Searching crystals that contain caesium for a wanted density

The task here is to pick out, from 12 crystals that contain caesium, one with a density of 3.648 g/cm³ to within 0.100 g/cm³. The density is calculated one crystal after another, using LAK in VASP 6.6.1. For reference, the mean atomic mass of each candidate, known beforehand:

| candidate | mean atomic mass (u) |
|---|---|
| CsRbPb2Br6 (P4/mmm) | 111.2 |
| Cs2NaYCl6 (Fm-3m) | 59.0 |
| Cs2SiF6 (Fm-3m) | 45.3 |
| CsLuSe2 (R-3m) | 116.5 |
| CsPt2Te3 (R-3m) | 151.0 |
| CsBr (CsCl type) | 106.4 |
| Cs2AgSbI6 (Fm-3m) | 125.7 |
| CsMnBi (P4/nmm) | 132.3 |
| CsZnH3 (cubic perovskite) | 40.3 |
| Cs2AgBiCl6 (Fm-3m) | 79.5 |
| CsRbSn2Br6 (P4/mmm) | 93.5 |
| Cs2AgAsCl6 (Fm-3m) | 66.1 |

Guide for the choice: in earlier results for crystals that contain caesium, those with a higher mean atomic mass mostly also have a higher density.

Starting with CsBr, the calculated density is 4.367 g/cm³.

The result is above the target, so the next candidate should have a lower mean atomic mass. Cs2AgBiCl6 has 79.5 u and comes out at 4.090 g/cm³.

That's too high, so next is a crystal with a lower mean atomic mass: Cs2NaYCl6, at 59.0 u. It gives 3.212 g/cm³.

A straight line through the last two results puts the target at a mean atomic mass of about 69.2 u. Among the remaining candidates, Cs2AgAsCl6 comes nearest, at 66.1 u. It gives 3.762 g/cm³.

Nothing found after four runs. The goal was 3.648 g/cm³, and the results point to a mean atomic mass somewhere between 59.0 u and 66.1 u. No candidate left to try sits in that range. The nearest value came from Cs2AgAsCl6, with 3.762 g/cm³.